### A hunt through crystals of 5 elements for a target band gap

Among 14 crystals of 5 elements, we calculate the band gap of one candidate at a time with mBJ in VASP, looking for one within 0.2 eV of 2.4 eV. Before these calculations, the structures had been relaxed with r2SCAN.

What we already know is the mean atomic mass of each crystal:

| candidate | structure | mean atomic mass (u) |
|---|---|---|
| NaLaZrHfO6 | Cm | 53 |
| KNaLa2Sn4O12 | I4/mmm | 50 |
| LaYSc3BiO9 | Cm | 48 |
| SrLaAgTeO6 | F-43m | 56 |
| ZnCdSnPbAs4 | I-4 | 100 |
| YTaNbInO8 | P2 | 50 |
| K2Na2H4SeS3 | Cm | 25 |
| KSrZrNbO6 | F-43m | 41 |
| NaZnCO3F | P-6m2 | 24 |
| Mg2Ag4GeSnSe8 | C2 | 81 |
| Mg2GeSnAsP3 | P1 | 51 |
| ScAl4GaIn2O12 | P1 | 32 |
| RbKInAgCl6 | F-43m | 56 |
| MgAg2SnTe3S | Cc | 97 |

For crystals of 5 elements, earlier results show that mean atomic mass and band gap tend to move in opposite directions: a higher mean atomic mass mostly means a smaller band gap. We use this to pick the next candidate. Our first calculation, for ZnCdSnPbAs4, gives 0.0 eV. That is too low, so the next pick has a lower mean atomic mass: Mg2Ag4GeSnSe8, at 81 u. It gives 1.4 eV. The value lies below the target. A crystal with a lower mean atomic mass should help, so RbKInAgCl6 (56 u) is next, giving 2.5 eV. That settles it: this crystal is the one we were after.